We have been working through 11 crystals of three elements to find one with a maximum zone-centre phonon frequency without LO shift of 111 cm⁻¹, within 20 cm⁻¹, by calculating the maximum zone-centre phonon frequency without LO shift of each candidate in turn with revPBE in GPAW 26.7.0. For each of the candidates, the volume per atom is available from previous calculations, as shown below.

| candidate | structure | volume per atom (Å³) |
|---|---|---|
| NbNiSi | half-Heusler | 15.37 |
| Al2SbAs | P3m1 | 27.22 |
| TiNiSi | half-Heusler | 14.68 |
| GaAlN2 | P3m1 | 11.61 |
| TlPbI3 | cubic perovskite | 53.83 |
| LiInTe2 | P-4m2 | 34.99 |
| ZrNiSn | half-Heusler | 19.60 |
| CsHgSb | P6_3/mmc | 44.52 |
| Zn2TeSe | P3m1 | 27.20 |
| CaGa2P2 | P6_3/mmc | 22.17 |
| MgBe2P2 | P-3m1 | 14.64 |

Within crystals of three elements, earlier results show the volume per atom and the maximum zone-centre phonon frequency without LO shift moving in opposite directions for the most part, with a larger volume per atom mostly meaning a lower maximum zone-centre phonon frequency without LO shift, and this informed the order of the search. For GaAlN2, the first candidate, the maximum zone-centre phonon frequency without LO shift turned out to be 688 cm⁻¹. This is too high, so we turned next to a crystal with a larger volume per atom, namely TlPbI3, whose volume per atom is 53.83 Å³. It gave 50 cm⁻¹. That was lower than wanted, so the search continued with CsHgSb, which has a smaller volume per atom at 44.52 Å³. Its result was 101 cm⁻¹. That matches the target of 111 cm⁻¹, and the search was complete.